This section determines the share of Ni replaced by Pd for which Ni3Sb4 (C2/m) has a density of 8.46 g/cm³, with a tolerance of 0.02 g/cm³. The calculations were done with SIESTA at the WC level. Permitted settings for the runs: 0, 33.3, 66.7 and 100 %.

A first calculation at 66.7 % yields 8.68 g/cm³. The result exceeds the target. A second run at 100 %, needed to establish the direction, yields 8.90 g/cm³.

A linear estimate from the last two points puts the target near 33 %. The run at 33.3 %, the closest available setting, gives 8.53 g/cm³. The change was in the right direction but too small. A run further on, at 0 %, yields 8.47 g/cm³. This meets the target: at 0 % the value is 8.47 g/cm³, after four runs in total.